This search looks for the pressure that brings the mean nearest-neighbour distance of KLiBi2O6 (R32) to 2.079 Å within 0.004 Å. All runs use PET-OMAD-S in UPET 0.3.1. The available settings are 0, 3, 6, 9 and 12 GPa, and runs at settings in between are not possible.

At 12 GPa, the first result is 2.064 Å.

The value so far is too low. Because pressure usually brings the atoms closer together, the next run uses 6 GPa, which gives 2.102 Å.

Following a linear estimate from the last two results, the target lies near 9.6 GPa, so the next run is at 9 GPa. It gives 2.082 Å.

Here the result falls within the tolerance around the target 2.079 Å, and the search ends.